# Choosing a crystal with a set band gap from a group of crystals that contain scandium

The task was to find which of 14 crystals that contain scandium had a band gap of 2.69 eV, within 0.20 eV. The band gap was calculated with r2SCAN+rVV10 in VASP for one candidate at a time. All crystals had first been relaxed with LDA, and these structures were then used for the calculations. The known mean atomic mass of the candidates is listed in the next table.

\begin{tabular}{lrr}
\hline
candidate & structure & mean atomic mass (u) \\
\hline
ScNbO4 & P-4m2 & 33.6 \\
Sc2AlGaO6 & R3 & 28.3 \\
Sc7AlN8 & Cmmm & 28.4 \\
ScAlMgO4 & R3m & 22.9 \\
ScTa2Fe & P4/mmm & 115.7 \\
ScInN2 & Pmmn & 46.9 \\
Sc3In2N5 & Immm & 43.5 \\
YScN2 & R-3m & 40.5 \\
ScAlN2 & Pmmn & 25.0 \\
Sc2ZrHfIn2Co4 & Amm2 & 82.5 \\
MgScGaO4 & R3m & 29.0 \\
La2ScAlO6 & P4/mmm & 44.6 \\
ScAl2GaO6 & R3 & 26.5 \\
Sc2Ru2AsP & P-6 & 66.3 \\
\hline
\end{tabular}

Among crystals that contain scandium, a higher mean atomic mass had mostly come with a smaller band gap in earlier results, so this trend was followed when picking candidates.

The search began with Sc7AlN8. Its band gap came out as 0.34 eV. Because the result was too low, the search turned to a lower mean atomic mass. ScAlMgO4, with a mean atomic mass of 22.9 u, gave 5.19 eV. This was too high, so a crystal with a higher mean atomic mass was chosen next: Sc2AlGaO6, whose mean atomic mass was 28.3 u. It gave 5.08 eV. The search was stopped because no untried candidate had a mean atomic mass between 28.3 u and 28.4 u, which was the range where the results and the search rule placed the wanted crystal. The nearest value found was 0.34 eV, for Sc7AlN8.